I searched for the biaxial strain in the (0001) plane at which the calculated density of Al2PN (P3m1) equals 2.725 g/cm³ within 0.010 g/cm³. All runs used PBE in VASP 6.6.1. Only a fixed set of settings could be run, namely -4.5, -3, -1.5 and 0 %.

The first run, at 0 %, gave 2.694 g/cm³.

The last result was too low, and because stretching a crystal usually lowers its density, the following run used -1.5 %. It returned 2.751 g/cm³.

This search found no suitable setting. For the neighbouring settings -1.5 % and 0 %, the results lie on either side of 2.725 g/cm³, each outside the tolerance. I take -1.5 %, at 2.751 g/cm³, as the closest, and linear interpolation suggests about -0.8 %.